## Pressure as a control on the lattice parameter a of TiAl3 (I4/mmm)

At which pressure does the lattice parameter a of TiAl3 (I4/mmm) reach 3.712 Å, within 0.003 Å? I answer this question with calculations using LDA in CP2K. Calculations are available only at the following settings: 0, 1.5, 3 and 6 GPa.

I started the search at 0 GPa, where the value comes out as 3.767 Å. The value so far is too high. Since pressure usually shortens the lattice parameters, I move to 3 GPa, which gives 3.737 Å. A linear estimate from the last two results places the target near 5.5 GPa. I therefore ran at 6 GPa, the closest setting available, which gives 3.710 Å. The result falls within the tolerance, and three runs were enough to reach it.